In this example we had 10 films with (001) faces and wanted to find one with an electron affinity of 3.373 eV, within 0.100 eV. We calculated the electron affinity with LDA in VASP, one candidate at a time. The following table shows the band gap for each candidate, taken from earlier calculations.

```
candidate     crystal structure    film  band gap (eV)
ZrSO(001)                 P2_13   5.6 Å           2.20
Ti3O5(001)                 Cmcm   4.9 Å           0.70
PbS(001)              rock salt  11.7 Å           1.04
Ba2SnO4(001)             I4/mmm  19.8 Å           2.72
ZnBi(001)                  Pbca   4.1 Å           0.53
LiF(001)              rock salt   5.9 Å           7.11
BaCO3(001)                 Pnma   4.4 Å           3.67
Ga2O3(001)                 C2/m   5.6 Å           1.53
ScTaO4(001)                P2/c   5.1 Å           2.80
TiO2(001)                rutile   5.8 Å           2.72
```

Our choice was guided by earlier results for films with (001) faces. In those, a larger band gap had mostly come with a smaller electron affinity.

1. Our first calculation was for PbS(001), which gave 3.550 eV.
2. The result was above the target. We therefore picked Ga2O3(001), with a larger band gap of 1.53 eV, and got 5.540 eV.
3. The result for Ga2O3(001) moved away from the target, against the rule of thumb. So the band gap was not all that mattered. We continued the search. Since the value was too high, the next candidate needed a larger band gap. We took BaCO3(001) (3.67 eV), which gave 1.140 eV.
4. This was too low, so next we chose a crystal with a smaller band gap: ZrSO(001), whose band gap is 2.20 eV. It gave 3.436 eV.

That was close enough, and we had found the crystal we were after.